The task is to find, among 8 crystals that contain hafnium, one with a transverse speed of sound of 2.64 km/s (within 0.05 km/s). Candidates are calculated one by one using AM05 in VASP. For reference, the table below gives the volume per atom of the candidates, taken from earlier calculations.

```
candidate              volume per atom (Å³)
HfPN3 (Amm2)                         14.184
HfOs (CsCl type)                     16.615
HfRu (CsCl type)                     16.364
HfN (rock salt)                      11.275
HfNbC2 (P4/mmm)                      11.497
HfGeO4 (I-4m2)                       12.356
HfC (rock salt)                      12.156
HfPdGe (half-Heusler)                18.466
```

We can use a trend seen before in crystals that contain hafnium: a larger volume per atom mostly comes with a lower transverse speed of sound. It points to the next candidate.

The search opens with HfRu, whose transverse speed of sound is 2.75 km/s. That is too high, so next is a crystal with a larger volume per atom. This is HfOs, at 16.615 Å³, and it gives 2.63 km/s. This crystal meets the target, and we stop.